Search among films that contain lead for a given surface energy

Aim: find which of 12 films that contain lead has a surface energy of 1.8 J/m², within 0.1 J/m². The surface energy is calculated with PBE in GPAW 26.7.0, one candidate at a time.

Table: mean nearest-neighbour distance for each candidate, from earlier calculations.

```
candidate          crystal structure    film  mean nearest-neighbour distance (Å)
AuRhPb4(100)                    I422  10.7 Å                                 2.86
RhPb2(101)                    I4/mcm   6.7 Å                                 2.78
K2PbPCl(100)                    Cmmm   6.5 Å                                 3.01
Ge2SnPb(11-20)                   R3m   8.9 Å                                 2.71
K2Si2Pb2O7(10-10)                P-3   9.9 Å                                 1.90
Ge5Pb(001)                      C2/m   9.8 Å                                 2.57
ZnPbSeS(10-10)                P6_3mc   6.8 Å                                 2.51
SnPbTeS(010)                      Cm   6.6 Å                                 2.74
Si2PbC3(100)                    Imm2   4.9 Å                                 1.83
SiGePbC(11-20)                   R3m   3.9 Å                                 2.05
SnPbTeSe(11-20)                  R3m   8.9 Å                                 2.87
PbSe(110)                  rock salt  17.6 Å                                 2.92
```

The choice uses a trend seen before in films that contain lead. Crystals of this kind with a larger mean nearest-neighbour distance mostly have a lower surface energy.

Run 1 is for AuRhPb4(100). It gives 0.4 J/m².

This is too low. The next choice is Si2PbC3(100), whose mean nearest-neighbour distance is smaller, at 1.83 Å. It gives 1.8 J/m².

It meets the target of 1.8 J/m² within the tolerance. The search stops after two runs.